Selecting among crystals of two elements by density

Among 8 crystals of two elements, we look for one with a density of 7.7 g/cm³, to within 0.4 g/cm³. Candidates are calculated one after another with LDA in VASP. For all candidates, the mean atomic mass is known in advance:

| candidate | structure | mean atomic mass (u) |
|---|---|---|
| CaGa2 | P6/mmm | 60 |
| InSe | C2/m | 97 |
| InSb | zinc blende | 118 |
| RbAg3 | Cu3Au type | 102 |
| Na3Hg | I4/mmm | 67 |
| InAs | wurtzite | 95 |
| IrTc | WC type | 145 |
| CdAu | CsCl type | 155 |

Earlier results hold a useful trend for crystals of two elements. Their densities mostly rise with their mean atomic masses, so a higher mean atomic mass points to a higher density, and this guides the choice.

Starting with CdAu, the density comes out as 14.5 g/cm³. The value exceeds the target. A crystal with a lower mean atomic mass is next, RbAg3 with 102 u, and it gives 7.9 g/cm³. That meets the tolerance. The search ends here after two runs.